Using PBEsol as run in VASP 6.6.1, calculations are performed for GePbC2 (P-4m2) at several values of the strain along [110] under uniaxial stress until its maximum zone-centre phonon frequency without LO shift lies within 0.9 cm⁻¹ of 630.5 cm⁻¹. It should be kept in mind that the runs are restricted to the settings -2, -1, 0, +1 and +2 %.

At +2 %, the first run gives a value of 622.8 cm⁻¹. The search began at one of the two extreme settings, and the value obtained there was too low. This leaves only the settings on a single side as options, and +1 % was run next. It gave 627.9 cm⁻¹. This moved towards the target without reaching it. Continuing in the same direction, a run at -1 % gives 636.6 cm⁻¹. A linear estimate from the last two points puts the target at roughly +0.4 %. The next run is therefore made at 0 %, the nearest available setting, and gives 632.5 cm⁻¹. Since the target of 630.5 cm⁻¹ falls between the results for 0 % and +1 %, and these are neighbouring settings, no setting in between is available to try. Neither result is within the tolerance, so the search stops here. The better of the two is 0 %, with 632.5 cm⁻¹, and interpolating linearly gives about +0.4 % as the point where the target would be met.